A change in volume per atom of -0.68 %, within 0.07 %, is sought among 12 sodium-doped crystals. Candidates are calculated one after another with PET-MAD-S 1.6 in UPET 0.3.1.

Earlier calculations give the distance to the site's neighbours of each candidate. The table below lists them.

```json
[
  {"candidate": "ZnCu", "crystal structure": "R-3m", "defect": "Na-doped, +1.5% biaxial strain in the (111) plane, cell of 32 atoms", "mean distance to neighbours (Å)": 2.6593},
  {"candidate": "CaLi2", "crystal structure": "cubic Laves", "defect": "Na-doped, cell of 24 atoms", "mean distance to neighbours (Å)": 3.6844},
  {"candidate": "InCuSe2", "crystal structure": "I-42d", "defect": "Na-doped, cell of 32 atoms", "mean distance to neighbours (Å)": 2.7198},
  {"candidate": "ZrHf3Mo2N6", "crystal structure": "R3", "defect": "Na-doped, cell of 48 atoms", "mean distance to neighbours (Å)": 2.3363},
  {"candidate": "LiCuO", "crystal structure": "I4/mmm", "defect": "Na-doped, cell of 36 atoms", "mean distance to neighbours (Å)": 2.2374},
  {"candidate": "CaPt2", "crystal structure": "cubic Laves", "defect": "Na-doped, cell of 24 atoms", "mean distance to neighbours (Å)": 3.2004},
  {"candidate": "ZrHfCN", "crystal structure": "R3m", "defect": "Na-doped, cell of 28 atoms", "mean distance to neighbours (Å)": 2.4199},
  {"candidate": "ZrHfC", "crystal structure": "Pmn2_1", "defect": "Na-doped, cell of 24 atoms", "mean distance to neighbours (Å)": 2.4346},
  {"candidate": "SrB6", "crystal structure": "Pm-3m", "defect": "Na-doped, cell of 56 atoms", "mean distance to neighbours (Å)": 3.0660},
  {"candidate": "CaB6", "crystal structure": "Pm-3m", "defect": "Na-doped, cell of 28 atoms", "mean distance to neighbours (Å)": 3.0329},
  {"candidate": "Ba2ZrTaO6", "crystal structure": "P4/mmm", "defect": "Na-doped, cell of 30 atoms", "mean distance to neighbours (Å)": 2.9472},
  {"candidate": "SnPb2TeSe2", "crystal structure": "Immm", "defect": "Na-doped, cell of 30 atoms", "mean distance to neighbours (Å)": 3.1253}
]
```

The search was guided by earlier results for sodium-doped crystals. In these, the change in volume per atom is mostly smaller where the distance to the site's neighbours is larger.

The first calculation, for Na-doped CaB6, gives -0.15 %.

This is too high. A crystal with a larger distance to the site's neighbours is next. This is Na-doped CaPt2, with a distance to the site's neighbours of 3.2004 Å. It gives -0.58 %.

This exceeds the target. Na-doped CaLi2 is chosen next, since its distance to the site's neighbours of 3.6844 Å is larger. The result is -0.65 %.

This crystal is the one sought. The search needed three runs in total.